At which share of Hf replaced by Zr does the volume per atom of Hf3N4 (Fd-3m) reach 12.955 Å³, within 0.020 Å³? Calculations with PBEsol in VASP are used to answer this. Calculations are available at 0, 16.7, 50, 83.3 and 100 % and at no other settings.

A first calculation is made at 50 % and returns 13.162 Å³. Too high as it stands, the result leaves open which direction to take, so a second calculation follows at 0 %. It yields 12.949 Å³. With this result inside the tolerance, the search stops here, having taken two runs. An interpolation between the runs places the exact value of 12.955 Å³ at about 1.4 %.